The aim was to find which of 10 sheets that contain zirconium had a band gap of 0.74 eV, within 0.03 eV. The band gap was calculated with PBEsol in GPAW, one candidate at a time. The following table gives the mean nearest-neighbour distance of the candidates, as found in earlier calculations.

| candidate | mean nearest-neighbour distance (Å) |
|---|---|
| ZrPtSn2Se4S4 | 2.511 |
| ZrHf3S12 | 2.335 |
| Zr4TeSeS6 | 2.572 |
| ZrTaTe2S2 | 2.592 |
| Zr3Te4S2 | 2.685 |
| ZrHfSnSeS5 | 2.533 |
| Zr3TeSeS4 | 2.593 |
| Zr2Ti2Te3Se5 | 2.610 |
| Zr2Sn2Te3SeS4 | 2.635 |
| Zr2HfSe6 | 2.661 |

Earlier results for sheets that contain zirconium had shown that those with a larger mean nearest-neighbour distance mostly had a smaller band gap. This guided the choice of candidates.

Zr2Sn2Te3SeS4 was calculated first and gave 0.00 eV. This was too low, so a crystal with a smaller mean nearest-neighbour distance came next: ZrHf3S12, with 2.335 Å. It gave 0.94 eV. Since the value was above the target, the search moved to a larger mean nearest-neighbour distance with ZrHfSnSeS5, at 2.533 Å, which gave 0.74 eV. The result matched the target of 0.74 eV within the tolerance, so this crystal was the one sought.